## Which strain along [0001] under uniaxial stress gives AlGaIn2O6 (P-6m2) the minimum direct gap we want?

In this exercise, we look for the strain along [0001] under uniaxial stress at which AlGaIn2O6 (P-6m2) has a minimum direct gap of 3.398 eV, to within 0.008 eV. The calculations use HSE06@PBE in GPAW. The structures used here come from an earlier relaxation with PBE. The settings you can choose from are -1.6, -0.8, 0, +0.8 and +1.6 %, and nothing in between can be run.

Starting at 0 %, we obtain 3.456 eV. We are above the target. To find out which direction helps, we run at +1.6 % as well, which gives 3.382 eV. Since the results at 0 % and +1.6 % bracket the target, we try +0.8 %, which lies between them, and get 3.420 eV. No setting reaches the target. The neighbouring settings +0.8 % and +1.6 % give results on either side of 3.398 eV, but neither is within the tolerance. The closest is +1.6 %, with 3.382 eV. A straight line between the two results reaches 3.398 eV at about +1.26 %.